This entry searches 8 crystals that contain magnesium for a formation energy of -2.75 eV/atom. A deviation of 0.09 eV/atom is accepted. Each candidate is calculated in turn with PBEsol in Quantum ESPRESSO 7.5.

Earlier calculations give the volume per atom of each candidate. The table lists these values.

| candidate | structure | volume per atom (Å³) |
|---|---|---|
| Mg5Hg2TeS6 | R3m | 24.72 |
| MgGaN | P4/nmm | 12.49 |
| CsMgAgSe2 | P-4m2 | 30.20 |
| MgTiB2O6 | R-3 | 9.10 |
| MgZrO3 | R-3 | 11.54 |
| MgSc4MnSe8 | F-43m | 23.93 |
| MgNiAs | half-Heusler | 15.63 |
| Mg5Cd2Hg3TeSeS8 | Pm | 25.05 |

This search draws on earlier results for crystals that contain magnesium. In those, the formation energy was mostly higher when the volume per atom was larger. The next candidate is chosen accordingly.

The search starts with MgNiAs. The result is -0.41 eV/atom.

The value is too high. The search moves to a smaller volume per atom. For MgTiB2O6, with 9.10 Å³, the result is -2.77 eV/atom.

This is the crystal sought. The search stops after two runs.